### Search among crystals that contain cadmium for a target minimum direct gap

Sought: a crystal among 12 crystals that contain cadmium whose minimum direct gap is 3.03 eV, within 0.09 eV. The minimum direct gap is obtained with PBE in Quantum ESPRESSO, for one candidate at a time.

The mean nearest-neighbour distance of each candidate, known from earlier calculations, is listed in the following table.

\begin{tabular}{lrr}
\hline
candidate & structure & mean nearest-neighbour distance (Å) \\
\hline
Sr3CdF8 & Pm-3m & 2.458 \\
GaInCdO4 & Imma & 2.084 \\
Mg3CdO4 & Cm & 2.017 \\
CdF2 & Pbcn & 2.234 \\
CdPb5Te6 & C2/m & 3.197 \\
CsCdBr3 & cubic perovskite & 3.042 \\
CdTiO3 & R-3 & 1.962 \\
Zn3CdTe4 & P3m1 & 2.700 \\
ZnCdW2O8 & P2 & 1.903 \\
ZnCd3S4 & P-43m & 2.451 \\
Zn2CdSe2S & Cm & 2.441 \\
Mg2CdAs2 & P-3m1 & 2.718 \\
\hline
\end{tabular}

A trend known from earlier results for crystals that contain cadmium was used: a larger mean nearest-neighbour distance mostly goes with a smaller minimum direct gap.

1. For the first candidate, Mg2CdAs2, a value of 0.19 eV is found.
2. A crystal with a smaller mean nearest-neighbour distance is required, as the last value is too low. ZnCdW2O8, whose mean nearest-neighbour distance is 1.903 Å, yields 3.00 eV.

The target of 3.03 eV is matched within the tolerance by this crystal, and the search was closed after two runs.